For Ba2ScTaO6 (Pmm2), we look for the biaxial strain in the (010) plane that brings the band gap to 2.698 eV, allowing a deviation of 0.002 eV, and we do so by running B3LYP calculations in VASP 6.6.1. All crystal structures had first been relaxed with PBEsol, and the calculations were then carried out on those structures. The calculations, however, can be carried out only at -3, -2, -1 and 0 %, so any answer has to come from among these settings.

The first run, at -2 %, gives 2.703 eV. That lies above the target. With only one run we do not yet know which way to move, so we add a run at -1 %, which yields 2.706 eV. Fitting a straight line to the last two points, we expect the target at about -3.7 %, so the next run is at -3 %, the nearest available setting. It yields 2.697 eV. This meets the target of 2.698 eV within the tolerance, which brings the search to an end.